### Finding the strain along [0001] under uniaxial stress that gives GaInO3 (P6_3/mmc) a chosen volume per atom

Our goal: tune the strain along [0001] under uniaxial stress until the volume per atom of GaInO3 (P6_3/mmc) comes to 11.97 Å³, to within 0.01 Å³. Each run is a MACE-MPA-0+D3(BJ) calculation done in MACE 0.3.16. Keep in mind that runs are possible only at -1.5, 0, +1.5 and +3 %, and at no other setting.

First we try 0 %. The result is 11.80 Å³. Here the physics tells us where to go: stretching a crystal usually gives it more volume. Our value is too low, so we step to +1.5 % and get 11.88 Å³. Putting a straight line through the last two results puts the target at roughly +3.2 %. The closest setting is +3 %, and there we get 11.96 Å³. This is close enough to 11.97 Å³, and we can stop after three runs.